# Selection from crystals that contain gallium on the basis of band gap

A crystal with a band gap of 1.4 eV, within 0.1 eV, was searched for among 10 crystals that contain gallium. To this end, the band gap was computed with SIESTA, using LDA, for one candidate at a time. The crystal structures had been relaxed beforehand with r2SCAN+rVV10.

The candidates are listed below together with their known mean atomic mass.

| candidate | structure | mean atomic mass (u) |
|---|---|---|
| AlGa2SbN2 | P3m1 | 52.7 |
| GaN | P-6m2 | 41.9 |
| Ga2BrN | P-6m2 | 58.3 |
| Ga6AsN5 | R32 | 46.9 |
| GaBSbN | P3m1 | 54.1 |
| Ga2IN | P-6m2 | 70.1 |
| Ga2NCl | P-6m2 | 47.2 |
| Ga3Sb2As3N4 | P3m1 | 61.1 |
| GaBN2 | Aem2 | 27.1 |
| GaBN2 | Amm2 | 27.1 |

Candidates were selected with the help of earlier results for crystals that contain gallium, which show that a higher mean atomic mass mostly coincides with a smaller band gap. The first candidate was Ga2IN, for which a band gap of 0.0 eV was obtained. This result is too low, so a crystal with a lower mean atomic mass was chosen next: GaBSbN, whose mean atomic mass is 54.1 u. It gave 0.0 eV. The result lay below the target. Accordingly, a candidate with a lower mean atomic mass was selected, namely GaN (41.9 u), which gave 1.4 eV. Agreement within the tolerance was thereby obtained, and the search among the crystals was ended after three runs.